Which of 12 crystals that contain indium has a band gap of 1.31 eV, within 0.07 eV? The band gap is calculated with HSEsol in VASP, one candidate at a time. Before these calculations, the structures had been relaxed with another method, PBE+D3(BJ).

The following table gives the known mean atomic mass of every candidate.

```
candidate,mean atomic mass (u)
In2Te3 (P3m1),122.5
InCuBr4 (C2/m),83.0
GaIn3Se3S (P3m1),85.4
AlInS3 (Cm),47.6
GaInS2 (P-3m1),62.2
In4TeSe2S (P3m1),97.1
AlGa2InSe4 (P3m1),74.6
InS (P-6m2),73.4
In2S3 (R-3m),65.2
In2SeS (P-3m1),85.2
AlInTe3 (Cm),104.9
Ga3InSe2S2 (P3m1),68.3
```

Earlier data on crystals that contain indium show a tendency that helps here. Those with a higher mean atomic mass mostly have a smaller band gap, and the next candidate is chosen accordingly.

1. The search starts with GaInS2, which gives 1.82 eV.
2. The value is too high. A higher mean atomic mass should help, so AlGa2InSe4 (74.6 u) is next. Its result is 1.44 eV.
3. A linear estimate through the last two results gives a mean atomic mass of about 78.8 u. Next is InCuBr4, with 83.0 u, the closest among the remaining candidates. The result is 1.69 eV.
4. With InCuBr4 the value moved away from the target. The mean atomic mass is a useful guide but not a complete one, so we continue. Since the result lies above the target, we turn to a crystal with a higher mean atomic mass. This is In4TeSe2S, at 97.1 u, and it gives 0.82 eV.
5. The last two points, on a straight line, reach the target at a mean atomic mass near 89.2 u. The nearest candidate still untried is GaIn3Se3S (85.4 u), which gives 1.08 eV.
6. The value is too low. A lower mean atomic mass should help, so In2SeS (85.2 u) is next. Its result is 1.29 eV.

With this result the search is complete, and this is the crystal that was looked for.